# The biaxial strain in the (110) plane at which SiGe (zinc blende) reaches a target volume per atom

To find the biaxial strain in the (110) plane giving SiGe (zinc blende) a volume per atom of 22.0 Å³ (tolerance 0.1 Å³), a series of PBE calculations was carried out in CP2K 2026.2. Runs can be carried out at 0, +1.2, +2.4 and +3.6 %, and nowhere in between.

At +2.4 %, the first calculation gives 22.9 Å³. At this stage the result is too high. It is known that stretching a crystal usually gives it more volume, so the search moved to 0 %, which gave 22.0 Å³. This meets the target within the tolerance, so the search is complete after two runs.